Searching over the uniaxial strain along x to reach a target volume per atom for Ru (hcp)

We searched for the uniaxial strain along x at which Ru (hcp) had a volume per atom of 13.43 Å³, allowing a deviation of 0.02 Å³. All runs used r2SCAN in the unnamed code. We restricted ourselves to -3, -2.5, -2, -1.5, -1, -0.5 and 0 %, because no calculations could be carried out at any other setting.

We began with a run at 0 %, which gave 13.50 Å³.

At this point the value was too high. We knew that stretching a crystal usually gives it more volume, so we chose -1.5 % as the next setting, on the side that this pointed to. It gave 13.30 Å³.

The last two runs defined a straight line, which met the target at about -0.53 %. We chose -0.5 % as the nearest setting, and it gave 13.43 Å³.

This met the target of 13.43 Å³ within the tolerance, so we stopped.